# Finding the share of Sn replaced by Pb that gives LaSn3 (Cu3Au type) a chosen formation energy

Using PBE in VASP 6.6.1, we vary the share of Sn replaced by Pb for LaSn3 (Cu3Au type) until its formation energy comes to −0.4857 eV/atom, within 0.0060 eV/atom. Runs are possible only at the following settings: 0, 33.3, 66.7 and 100 %.

At 0 %, the first result is −0.5759 eV/atom.

Starting from an extreme setting gave a value that is too low. That leaves settings on one side only, and the next run, with 33.3 %, gives −0.5276 eV/atom.

From the last two runs, a linear estimate places the target at about 62 %. At 66.7 %, the nearest available setting, we obtain −0.4871 eV/atom.

This meets the target of −0.4857 eV/atom within the tolerance, so no further runs are needed. In total the search took three runs.